### Finding the share of Zn replaced by Cd at which HgZnTe2 (Cm) reaches the wanted lattice parameter a

To see where the lattice parameter a of HgZnTe2 (Cm) comes to 8.10 Å within 0.02 Å, I varied the share of Zn replaced by Cd and calculated each case with MACE-MPA-0 in MACE 0.3.16. I can't choose the setting freely. The runs can be done at 0, 33.3, 66.7 and 100 % and at no other values.

The first calculation was at 100 %. It came out at 8.14 Å. The value from my first run was too high, and that run had used the last setting available in that direction. That left one side only, so I tried 33.3 % and got 7.95 Å. Since the runs at 33.3 % and 100 % bracket the target, I went to 66.7 % in between and got 8.04 Å. I ended without a setting that works. 66.7 % and 100 % are adjacent settings whose results bracket 8.10 Å, yet both miss the tolerance. 100 % comes closest at 8.14 Å, and interpolating linearly puts the target near 87 %.